Matching a required effective electron mass within crystals of four elements

Among 11 crystals of four elements, an effective electron mass of 0.222 mₑ, within 0.030 mₑ, is sought. Each candidate is calculated in turn with PBEsol in Quantum ESPRESSO 7.5.

Earlier calculations give the minimum direct gap for each candidate, as follows.

```
candidate,structure,minimum direct gap (eV)
Mg3GaInO6,R3m,2.25
BaCaHf2O6,Pmm2,3.84
CaZnC2O6,R-3,4.99
Li6AsClO5,F-43m,3.80
KY2AgO4,C2/m,2.48
K2NaAlF6,Fm-3m,7.00
BaLaScO4,I4mm,3.04
ScGa3In2N6,P31m,1.45
Si8GeSnC10,Pm,1.01
CaSc2ZrO6,P2_1/c,3.29
Sc2Ga5InN8,P-42m,2.05
```

For crystals of four elements, earlier results link a larger minimum direct gap to a larger effective electron mass in most cases. The choice follows this rule.

For CaZnC2O6, the first candidate, the effective electron mass is 1.014 mₑ. Too high. Next is a crystal with a smaller minimum direct gap: ScGa3In2N6, at 1.45 eV. It gives 0.189 mₑ. The last two results, joined by a straight line, suggest a minimum direct gap of about 1.59 eV. The nearest candidate still available is Sc2Ga5InN8 at 2.05 eV. It gives 0.240 mₑ. That is close enough to the target, and this crystal is the one looked for.